The question is which of 13 films with (10-10) faces that contain sulfur has an electron affinity of 4.512 eV, within 0.050 eV. The electron affinity is calculated with PBEsol in GPAW 26.7.0, one candidate at a time. For each candidate, the mean nearest-neighbour distance is known from earlier work. The table lists them.

| candidate | crystal structure | film | mean nearest-neighbour distance (Å) |
|---|---|---|---|
| Al6SeC3S2(10-10) | P31m | 5.2 Å | 2.006 |
| CdS(10-10) | NiAs type | 6.6 Å | 2.647 |
| BeS(10-10) | wurtzite | 8.9 Å | 2.037 |
| Zn4Se3S(10-10) | – | 14 Å, S at the surface | 2.360 |
| Zn2TeS(10-10) | – | 7 Å, S at the surface | 2.359 |
| Zn3S2O(10-10) | – | 10 Å, O at the surface | 2.110 |
| ZnS(10-10) | P6_3mc | 4.4 Å | 2.178 |
| Sn2PbSe2S(10-10) | P-3m1 | 14.5 Å | 2.783 |
| NaS(10-10) | P-62m | 17.5 Å | 2.471 |
| Zn3Se2S(10-10) | – | 10 Å, S at the surface | 2.334 |
| Zn3TeS2(10-10) | – | 10 Å, Te at the surface | 2.338 |
| LiGaS2(10-10) | P-3m1 | 9.2 Å | 2.448 |
| Zn3SeS2(10-10) | – | 10 Å, Se at the surface | 2.309 |

Earlier results for films with (10-10) faces that contain sulfur show that those with a larger mean nearest-neighbour distance mostly have a larger electron affinity. That is a useful guide when choosing the next candidate.

Starting with LiGaS2(10-10), the result is 4.764 eV.

The result is above the target, so I moved to a crystal with a smaller mean nearest-neighbour distance, namely Zn3TeS2(10-10) (2.338 Å). That gives 3.530 eV.

To bring the value up, the next candidate needs a larger mean nearest-neighbour distance. That is Zn4Se3S(10-10), with 2.360 Å, which gives 4.095 eV.

The search stops here with nothing found. Based on the runs so far and the rule used to pick candidates, the mean nearest-neighbour distance of the crystal we are looking for has to be between 2.360 Å and 2.448 Å. Of the candidates not yet tried, none lands inside that window. For reference, the best we saw was 4.764 eV for LiGaS2(10-10).